This search covers 9 crystals of three elements. The goal is a refractive index of 3.03 within 0.07, and candidates are calculated one after another using LDA in VASP 6.6.1.

The band gaps of the candidates, known from earlier calculations, are as follows:

```json
[
  {"candidate": "YAlO3 (R-3c)", "band gap (eV)": 5.1},
  {"candidate": "NaTaO2 (P6_3/mmc)", "band gap (eV)": 1.5},
  {"candidate": "Al3As2P (I-4m2)", "band gap (eV)": 1.3},
  {"candidate": "ScAlO3 (R-3)", "band gap (eV)": 4.5},
  {"candidate": "MgSnO3 (P4mm)", "band gap (eV)": 1.4},
  {"candidate": "YTaO4 (I-4m2)", "band gap (eV)": 2.5},
  {"candidate": "TiPtGe (half-Heusler)", "band gap (eV)": 0.9},
  {"candidate": "Th2SeN2 (I4/mmm)", "band gap (eV)": 1.7},
  {"candidate": "HfPtSi (half-Heusler)", "band gap (eV)": 1.4}
]
```

Earlier results for crystals of three elements show that those with a larger band gap mostly have a lower refractive index. We use this to guide the choice of the next candidate. We start with YTaO4. It gives 2.13. Since the value is too low, the next choice is TiPtGe, whose band gap of 0.9 eV is smaller. It yields 4.38. The last two results, joined by a straight line, indicate a band gap of about 1.9 eV. The next candidate is therefore Th2SeN2, whose band gap of 1.7 eV is closest, and the calculation gives 3.03. That meets the requirement, and this crystal is the one the search was after. The search took three runs.